Among 9 crystals that contain palladium, we look for one whose volume per atom is 14.95 Å³, allowing 0.06 Å³. Each candidate's volume per atom is calculated in turn using HSEsol+SOC in the unnamed plane-wave code.

Each candidate's mean atomic mass is known already. These values are listed below.

| candidate | mean atomic mass (u) |
|---|---|
| AlPd3 (I4/mcm) | 86.56 |
| VPdPt (Pmmn) | 117.48 |
| VPd2 (Immm) | 87.93 |
| Ni7Cu4PdSn4 (Pmmm) | 77.89 |
| CuPd2Sn (Pmmm) | 98.77 |
| VPdPt (Pmmm) | 117.48 |
| Ni5Cu4Pd3Sn4 (Pmmm) | 83.86 |
| NiCu2Pd3Sn2 (Pmmm) | 92.81 |
| PdPtSiGe (Pmn2_1) | 100.55 |

Among crystals that contain palladium, a higher mean atomic mass has mostly gone together with a larger volume per atom in earlier results. This trend, which we apply only within crystals that contain palladium, guides our choice.

The first candidate is PdPtSiGe, whose volume per atom comes out at 15.10 Å³.

The result is too high, so we pick NiCu2Pd3Sn2, which has a lower mean atomic mass of 92.81 u. Its calculation gives 14.40 Å³.

A linear estimate based on the last two results gives a mean atomic mass of about 98.89 u, and CuPd2Sn, with 98.77 u, is closest among the remaining candidates. Its result is 14.98 Å³.

The search is thus finished after three runs, since this crystal is the one we set out to find.